How a crystal with a target formation energy is picked out from crystals of three elements

The task is to find which of 11 crystals of three elements has a formation energy of -0.279 eV/atom, within 0.060 eV/atom. For this, the formation energy of one candidate after another is calculated with MACE-MPA-0, using MACE 0.3.16. Before the search is started, the known values of mean nearest-neighbour distance for the candidates are listed, taken from earlier calculations.

<table>
<tr><th>candidate</th><th>mean nearest-neighbour distance (Å)</th></tr>
<tr><td>GeP2Se4 (I-4m2)</td><td>2.57</td></tr>
<tr><td>HfGeO4 (P-4m2)</td><td>1.94</td></tr>
<tr><td>Hf3NbC4 (R-3m)</td><td>2.30</td></tr>
<tr><td>FeNiS4 (P2/m)</td><td>2.22</td></tr>
<tr><td>InBP2 (P-4m2)</td><td>2.18</td></tr>
<tr><td>Ga3In2As5 (R3m)</td><td>2.53</td></tr>
<tr><td>ZrW5N6 (C2/m)</td><td>2.10</td></tr>
<tr><td>Nb4V2C3 (C2/m)</td><td>2.12</td></tr>
<tr><td>TiCdNi (P-62m)</td><td>2.66</td></tr>
<tr><td>NiAg2Ru (R3m)</td><td>2.63</td></tr>
<tr><td>Gd2CuS4 (I4/mmm)</td><td>2.49</td></tr>
</table>

Among crystals of three elements, a larger mean nearest-neighbour distance has mostly been found together with a higher formation energy in earlier results. The search is guided by this rule.

1. First, Gd2CuS4 is calculated, and a value of -1.352 eV/atom is found.
2. The result lies below the target. For this reason TiCdNi is taken next, as its mean nearest-neighbour distance is larger (2.66 Å). A value of -0.093 eV/atom is obtained.
3. A straight line through the last two results puts the target at a mean nearest-neighbour distance of about 2.63 Å. Of the remaining candidates, NiAg2Ru comes nearest, with 2.63 Å, and gives 0.276 eV/atom.
4. With NiAg2Ru, the search has moved away from the target, contrary to the rule of thumb. Mean nearest-neighbour distance is thus only a rough guide, and further candidates are tried. A smaller mean nearest-neighbour distance should bring the value down, so Ga3In2As5 is chosen, with 2.53 Å. Its result is -0.280 eV/atom.

The target, -0.279 eV/atom, is met within the tolerance, so the search ends with this crystal after four runs.